## AlGaIn2Sb4 (P-4m2): setting the band gap by strain along [001] under uniaxial stress

The task is to find the strain along [001] under uniaxial stress at which the band gap of AlGaIn2Sb4 (P-4m2) reaches 1.274 eV, within 0.009 eV. We answer this with PBE0 calculations in PySCF. Before running these calculations, we relaxed all structures with r2SCAN. Calculations are limited to this set: 0, +1, +2 and +3 %.

Starting at 0 %, we obtain 1.349 eV. The first run used the setting at one end of the range, and its result was already too high. That leaves only the settings on one side, so the next run uses +1 %, which gives 1.303 eV. The linear estimate from the last two runs is about +1.6 %. At +2 %, the nearest available setting, we get 1.256 eV. No available setting hits the target. The settings +1 % and +2 % are neighbours, and 1.274 eV falls between their results without either coming close enough. The best we have is +2 %, which gives 1.256 eV. Interpolating linearly between them, the target would be reached at about +1.6 %.